In this part we want to find which of 10 crystals that contain carbon has a maximum zone-centre phonon frequency without LO shift of 792 cm⁻¹, within 9 cm⁻¹. The maximum zone-centre phonon frequency without LO shift is calculated for one candidate at a time with PBEsol in the unnamed plane-wave code. We start from the mean nearest-neighbour distances of the candidates, which were calculated before:

```
candidate,mean nearest-neighbour distance (Å)
W3Mo2C5 (P-6m2),2.19
Zr4SiC3 (P6_3/mmc),2.35
GeSiC2 (P3m1),1.91
TiC (rock salt),2.15
TaVC2 (R-3m),2.13
AlInCO (P3m1),2.00
TiTaC (R3m),2.12
Si4GeSn2C (Pm),2.20
WC (rock salt),2.17
NbRuCN (R3m),2.06
```

To pick candidates, we used a trend from earlier results for crystals that contain carbon. There, a larger mean nearest-neighbour distance mostly comes with a lower maximum zone-centre phonon frequency without LO shift.

First we calculated W3Mo2C5: 745 cm⁻¹. This is lower than we want, so we went to TaVC2, whose mean nearest-neighbour distance of 2.13 Å is smaller. We get 718 cm⁻¹. This goes against the rule of thumb: TaVC2 takes us further from the target. Clearly the mean nearest-neighbour distance does not decide everything, so we continued. As the value fell short of the target, the next candidate was NbRuCN, whose mean nearest-neighbour distance was smaller at 2.06 Å. The result was 753 cm⁻¹. Following a straight line through the last two points, the target should be at a mean nearest-neighbour distance of roughly 1.98 Å. AlInCO (2.00 Å) is the closest remaining candidate, and it gives 690 cm⁻¹. With AlInCO the value moved the wrong way, even though the rule of thumb said otherwise. The mean nearest-neighbour distance alone does not settle it, so we went on. Since the result is too low, GeSiC2 is chosen next for its smaller mean nearest-neighbour distance of 1.91 Å. Its calculated value is 798 cm⁻¹. So this is the crystal we were looking for.